Target: a change in volume per atom of -3.618 % for CaZn2Sb2 (P-3m1), within 0.100 %. Calculations with r2SCAN in VASP 6.6.1 search over pressure. Available settings for runs: 0.5, 1, 1.5 and 2 GPa, and none in between.

The search starts at 1.5 GPa and gets -2.800 %. One run cannot tell which way lowers the value. A run at 0.5 GPa gives -0.971 %. A linear estimate from the last two runs puts the target near 1.95 GPa. The closest setting, 2 GPa, yields -3.672 %. That meets the target of -3.618 % within tolerance. The search stops here, after three runs.